Which of the crystals that contain sulfur meets the mean nearest-neighbour distance requirement

Which of 11 crystals that contain sulfur has a mean nearest-neighbour distance of 2.86 Å, within 0.03 Å? To answer this, the mean nearest-neighbour distance is calculated with SevenNet-l3i5 in SevenNet for one candidate after another. The following table gives the mean atomic mass of every candidate. These values are known beforehand.

```
candidate,mean atomic mass (u)
Sn5TeS4 (I4/m),84.94
TlBiSeS (P4/mmm),131.10
ZrTiS4 (P2_1/m),44.56
NaLiY2S4 (Cm),42.00
Sn4Se3S (P4/mmm),92.98
Al2CS (R-3m),24.51
Mg2SO (P4/mmm),24.17
BaCSNCl (P2_1/m),46.17
Hg6Se5S (R3),135.87
Li2TaNbS6 (R3),48.01
Zn6TeSe2S3 (P4/mmm),64.50
```

For crystals that contain sulfur, earlier results indicate that the mean nearest-neighbour distance is mostly larger where the mean atomic mass is higher. The choice of candidates follows this trend.

The first candidate is NaLiY2S4, and its mean nearest-neighbour distance comes out at 2.69 Å. That is too low. A candidate with a higher mean atomic mass is needed, so Zn6TeSe2S3 (64.50 u) comes next and gives 2.56 Å. For Zn6TeSe2S3, the value moved away from the target rather than toward it. The mean atomic mass is therefore not all that counts, and the search goes on. Since the value is too low, the next choice is Sn4Se3S, with a higher mean atomic mass of 92.98 u. The result is 2.97 Å. A linear estimate from the last two results places the target near a mean atomic mass of 85.34 u. The closest remaining candidate is Sn5TeS4 (84.94 u), which gives 2.88 Å. This meets the target: Sn5TeS4 gives 2.88 Å. In total, four runs were needed.